We seek the strain along [100] under uniaxial stress at which SiGe2Pb (Pmm2) attains a mean nearest-neighbour distance of 2.5644 Å, within 0.0020 Å, using PBE calculations in Quantum ESPRESSO. Calculations are, however, available only at 0, +1.5, +3 and +4.5 %, so the answer must be drawn from these settings alone.

At +3 %, the calculation yields 2.5682 Å.

Because stretching a crystal usually moves its atoms apart, a value that is too high indicates which side of the range to explore. The next run, at 0 %, yields 2.5510 Å.

Between 0 % and +3 % the target must be crossed, and so +1.5 % is chosen next. The result is 2.5595 Å.

The search ends without success. Settings +1.5 % and +3 % are adjacent and bracket the target of 2.5644 Å, yet both results fall outside the tolerance. Of these, +3 % comes closest, giving 2.5682 Å, and a straight line between the two results would meet the target at roughly +2.3 %.